We have 11 crystals that contain tantalum and want one with a density of 6.47 g/cm³, allowing 0.30 g/cm³. Calculations with PET-OMat-S in UPET are made for one candidate at a time.

Each candidate's mean atomic mass is already available. The table below collects these values.

```
candidate,structure,mean atomic mass (u)
TaBiSb2O10,Amm2,56.7
HfTaSi,Pnma,129.2
Li2TaSbO6,R-3,41.3
TaP,P-62m,106.0
Ti2TaPt3Rh6,Pmm2,123.3
Ta3Nb3C5N,C2,74.6
HfTa3CN3,Amm2,96.9
Ta2PtO6,P4_2/mnm,72.6
TaVSi4,P6_222,57.4
Ta4Co4NiRu,P4/mmm,111.9
BaTaAl4Au4,P4mm,121.4
```

To choose the next candidate, we use a trend seen in earlier results for crystals that contain tantalum: where the mean atomic mass is higher, the density is mostly higher as well.

First we calculate TaP and find 9.79 g/cm³. The value lies above the target. Moving to a lower mean atomic mass, we calculate Ta2PtO6, whose mean atomic mass is 72.6 u, and get 9.63 g/cm³. This is too high, so we turn to a crystal with a lower mean atomic mass: Li2TaSbO6, whose mean atomic mass is 41.3 u. It gives 6.35 g/cm³. This is the crystal we were looking for, and the search ends here after three runs.